The aim is to identify, among 13 crystals that contain vanadium, one with a mean nearest-neighbour distance of 1.83 Å within 0.03 Å, and to this end the candidates are calculated one at a time with PBE in VASP 6.6.1.

The search can draw on the mean atomic mass, known for every candidate and set out in the table below.

```
candidate	structure	mean atomic mass (u)
VMoSi2Ge2	F222	58.05
Hf2VCN2	P3m1	74.66
V3Sb2	R-3m	79.27
NbV2RuO8	C2/m	35.32
VRuSi	P-62m	60.03
ZrVN	Pmn2_1	52.06
HfTaV4	R-3m	93.87
Ta3Nb2VN6	P31m	71.97
VPtSiGe	Pm	86.68
YVO4	I4_1/a	33.97
K2TaVO6	Fm-3m	40.61
TiV2WO8	Pm	38.47
HfVW	Imma	137.76
```

For crystals that contain vanadium, earlier results indicate that a higher mean atomic mass mostly comes with a larger mean nearest-neighbour distance. This relation is used to direct the search.

The first crystal calculated is K2TaVO6, which gives 2.10 Å. The result is too high, so a candidate with a lower mean atomic mass is needed, and YVO4, at 33.97 u, gives 1.84 Å. With this result, the crystal in question is identified as the one that was sought, after two runs in total.